**Target volume per atom for TaNbP2 (Imm2) through adjustment of the strain along [100] under uniaxial stress**

Using MACE-MPA-0 in MACE, we look for the strain along [100] under uniaxial stress at which the volume per atom of TaNbP2 (Imm2) equals 15.509 Å³ to within 0.006 Å³. The choice is limited to -1, -0.5, 0, +0.5 and +1 %. Runs at other settings are not possible.

The search begins at +0.5 %, with a result of 15.525 Å³. The result so far is too high, and stretching a crystal usually gives it more volume. On that basis the search continues with 0 %, which returns 15.496 Å³. No setting reaches the target of 15.509 Å³ within the tolerance. The neighbouring settings 0 % and +0.5 % give results on either side of it, but neither is close enough. The closest is 0 %, with 15.496 Å³. A straight line between the two results reaches the target at about +0.22 %.